A worked search: matching a target maximum zone-centre phonon frequency without LO shift among crystals of space group I-4

Our question: among 13 crystals of space group I-4, which one has a maximum zone-centre phonon frequency without LO shift of 182.3 cm⁻¹, to within 30.0 cm⁻¹? Each candidate is calculated separately with PBEsol in the unnamed code.

The table below gives the mean atomic mass of each candidate, which we know beforehand.

\begin{tabular}{lr}
\hline
candidate & mean atomic mass (u) \\
\hline
InPS4 & 45.67 \\
LiH2N & 5.74 \\
Al5Sb4As & 69.69 \\
GaInCu2S4 & 54.98 \\
Zr2GeSnO8 & 41.81 \\
SrCdSn2P4 & 70.17 \\
Mg2SiGeN4 & 25.67 \\
SiSnPb2P4 & 85.64 \\
MgZn4O5 & 36.58 \\
Al4GaN5 & 24.77 \\
LiSiBO4 & 15.69 \\
Zn2SiGeSb4 & 89.81 \\
ZnIn2Te4 & 115.06 \\
\hline
\end{tabular}

Among crystals of space group I-4, earlier results show that the maximum zone-centre phonon frequency without LO shift is mostly lower when the mean atomic mass is higher. This guides our choice of candidate.

We start with Al4GaN5. The calculation gives 717.4 cm⁻¹. The result is above the target. Following the rule of thumb, we move to a higher mean atomic mass and choose InPS4 (45.67 u), which gives 541.8 cm⁻¹. From a linear estimate through the last two points, the target lay near a mean atomic mass of 88.46 u. The nearest candidate left was Zn2SiGeSb4, with 89.81 u. Its result was 328.7 cm⁻¹. We are above the target, so we go to ZnIn2Te4, whose mean atomic mass of 115.06 u is higher. This gives 181.7 cm⁻¹. This is within the tolerance of the target, so this crystal is the one we were looking for.